### Search over share of Se replaced by S for a target formation energy in VCu3Se4 (P-43m)

Calculations with r2SCAN in GPAW serve to locate the share of Se replaced by S at which VCu3Se4 (P-43m) reaches a formation energy of -0.637 eV/atom, within 0.008 eV/atom. Only the settings 0, 25, 50, 75 and 100 % were available for the runs.

A first run is made at 25 % and gives -0.619 eV/atom. A second run at 75 % is needed, because the value is too high and one point alone does not show the direction. It gives -0.697 eV/atom.

Between 25 % and 75 % the value crosses the target. The next run, at 50 %, gives -0.658 eV/atom. The search ends without a match. Settings 25 % and 50 % are neighbours and their results bracket -0.637 eV/atom, yet both fall outside the tolerance. Of the two, 25 % comes closest at -0.619 eV/atom. Linear interpolation puts the target at about 37 %.